Among 11 films that contain indium, one with an electron affinity of 4.33 eV to within 0.02 eV is sought. Candidates are calculated one after another, using r2SCAN in VASP 6.6.1. The crystal structures had been relaxed beforehand with PBE.

The band gap of each candidate is known from earlier calculations and is listed below.

| candidate | crystal structure | film | band gap (eV) |
|---|---|---|---|
| InAlN2(11-20) | P3m1 | 10.0 Å | 1.30 |
| Ga3In2P5(010) | Cm | 8.0 Å | 1.59 |
| AlIn2As3(11-20) | P3m1 | 8.5 Å | 1.41 |
| In5Sb4As(100) | I-4m2 | 7.0 Å | 0.50 |
| GaInAsN(11-20) | P3m1 | 7.4 Å | 0.37 |
| AlIn2As2P(010) | Cm | 8.4 Å | 1.61 |
| GaIn5As6(010) | Cm | 13.0 Å | 0.77 |
| InAgS2(110) | I-42d | 6.3 Å | 1.80 |
| Al2Ga2InSb5(11-20) | R3m | 4.5 Å | 1.40 |
| In5As4P(100) | I-4m2 | 8.7 Å | 1.13 |
| AlInP2(11-20) | – | 8 Å, P at the surface | 1.80 |

Among films that contain indium, a larger band gap has in earlier results mostly gone with a smaller electron affinity, and the choice is made accordingly.

The search begins with GaInAsN(11-20), which gives 4.51 eV.

Since the value exceeds the target, the search moves to a larger band gap and takes GaIn5As6(010) (0.77 eV). Its result is 4.30 eV.

The result is too low. The next candidate therefore has a smaller band gap: In5Sb4As(100), at 0.50 eV, which gives 4.32 eV.

This lies within the tolerance, which identifies this crystal as the one sought.